# Finding the biaxial strain in the (110) plane that gives La2Ti2O7 (Fd-3m) its desired band gap

At which biaxial strain in the (110) plane does the band gap of La2Ti2O7 (Fd-3m) reach 4.16 eV, within 0.01 eV? Calculations with HSEsol in VASP 6.6.1 are used to answer this question. The geometries were not optimised in these calculations but taken from an earlier relaxation with r2SCAN. Calculations are available only at the following settings: 0, +1, +2 and +3 %.

At 0 %, the starting point, the calculation returns 4.37 eV. Since the first run already used an extreme setting and its result came out too high, there was no choice about the direction of the next step. That step was +2 %, with a result of 4.23 eV. A linear estimate from the two most recent results points to roughly +3.0 %. The closest setting that can be used is +3 %, and it yields 4.16 eV. This meets the target within the tolerance, and three runs were needed in all.